The task: find among 9 crystals of three elements one whose effective electron mass is 0.572 mₑ, within 0.020 mₑ. I worked through the candidates one at a time with WC in GPAW. All structures were first relaxed with rev-vdW-DF2, and the calculations start from those.

Here is the minimum direct gap of each candidate, as found in earlier calculations.

| candidate | structure | minimum direct gap (eV) |
|---|---|---|
| CdPbO2 | P4/nmm | 1.570 |
| MgGeO2 | P4/nmm | 0.944 |
| CdSnCl4 | C2/m | 3.101 |
| BaSnCl4 | R-3m | 3.745 |
| SnPbCl4 | C2/m | 2.636 |
| Ge2SeS | P2_1/m | 1.020 |
| Sc2Ge2Se5 | P-3m1 | 0.714 |
| GeSnCl4 | C2/m | 2.471 |
| ZnSnS2 | P-6m2 | 1.264 |

Earlier results offer a useful hint for crystals of three elements. Those with a larger minimum direct gap mostly also have a larger effective electron mass, so I chose with that in mind.

The first candidate is Sc2Ge2Se5, and its effective electron mass comes out as 0.227 mₑ. The value is too low, so the next candidate has a larger minimum direct gap: GeSnCl4, at 2.471 eV, giving 0.566 mₑ. That value is what I was looking for, so the search ends with this crystal.